### Matching a required minimum direct gap within a set of films that contain fluorine

The aim is to find, among 8 films that contain fluorine, one with a minimum direct gap of 8.161 eV to within 0.200 eV. I compute the minimum direct gap for one candidate at a time using HSE06 in the unnamed plane-wave code.

For each candidate, earlier calculations provide the mean nearest-neighbour distance, which I list below.

| candidate | crystal structure | film | mean nearest-neighbour distance (Å) |
|---|---|---|---|
| Sr2NF(001) | Fd-3m | 7.9 Å | 2.546 |
| BaAgSeF(100) | P4/nmm | 8.6 Å | 2.590 |
| BaNiF6(11-20) | R-3m | 3.7 Å | 1.891 |
| La2SeNF(110) | C2/m | 15.1 Å | 2.452 |
| BaMgF4(010) | Cmc2_1 | 14.6 Å | 2.079 |
| SrGeF6(001) | Fm-3m | 12.6 Å | 1.867 |
| CaF2(311) | fluorite | 6.5 Å | 2.168 |
| Ca2SF2(11-20) | P-3m1 | 9.7 Å | 2.386 |

Earlier results for films that contain fluorine show that those with a larger mean nearest-neighbour distance mostly have a smaller minimum direct gap. I use this trend to guide the choice of the next candidate.

I begin with Ca2SF2(11-20) and find a minimum direct gap of 3.941 eV. Since the value is too low, the next candidate should have a smaller mean nearest-neighbour distance. I take BaNiF6(11-20) (1.891 Å), which yields 4.252 eV. The result falls short of the target. I therefore choose SrGeF6(001), whose mean nearest-neighbour distance is smaller at 1.867 Å, and obtain 8.171 eV. I therefore take this crystal as the one I was looking for, since its result meets the target within the tolerance. In total I made three runs.